At which strain along [100] under uniaxial stress does the volume per atom of Y2ScInN4 (Cm) reach 13.41 Å³, within 0.01 Å³? We answer this with calculations using PBE in VASP 6.6.1. For this question, the runs are limited to -2.25, -1.5, -0.75 and 0 %. Other settings cannot be computed here.

The calculation at −1.5 % comes first and gives 13.46 Å³.

So far the value is too high. Here some physics helps: stretching a crystal usually gives it more volume. Following that, we try −2.25 % and get 13.40 Å³.

This falls within the tolerance, so the search is finished.